## Finding the right pressure for a chosen density in HfSnPb2O6 (P4/mmm)

The goal is a density of 9.737 g/cm³ for HfSnPb2O6 (P4/mmm), give or take 0.050 g/cm³. The question is what pressure gets there. We use revTPSS calculations in VASP to find out. Runs were possible at a fixed set of settings only. These were 0, 5, 10, 15 and 20 GPa.

At 5 GPa, the calculation gives 10.005 g/cm³. It is known that pressure raises the density. With the value too high, the search turns to 0 GPa. The result there is 9.737 g/cm³. That is within the tolerance, and the search ends.